**A crystal with a target net spin moment per atom from a set of crystals that contain ruthenium**

We screen 10 crystals that contain ruthenium for a net spin moment per atom of 1.294 μB, within 0.040 μB, calculating one candidate after another with PBEsol in VASP. Earlier calculations provide the densities of states near the Fermi level below for the candidates.

```
candidate          DOS within 0.2 eV of the Fermi level (states/eV per atom)
TaRuPb2O6 (Pmm2)                                                        0.30
ZrRuPb2O6 (I4mm)                                                        0.30
Co5Ru (C2/m)                                                            1.51
Al2FeRuO6 (C2/m)                                                        0.68
NbRuBr2N2 (P-6m2)                                                       0.62
Fe2Ni3Ru (P4/mmm)                                                       0.94
VRuO3 (R32)                                                             0.55
FeRuBi2O6 (Cm)                                                          0.66
HfRuSn2O6 (C2/m)                                                        0.39
Ni2Ru2SiGe (P4mm)                                                       1.14
```

Earlier results for crystals that contain ruthenium show that those with a higher density of states near the Fermi level mostly have a larger net spin moment per atom, which guides the choice. First, Ni2Ru2SiGe is calculated: 0.231 μB. To raise the result, Co5Ru is chosen for its higher density of states near the Fermi level of 1.51 states/eV per atom. It gives 1.289 μB. The result meets the target of 1.294 μB within tolerance, and the search ends with this crystal after two runs.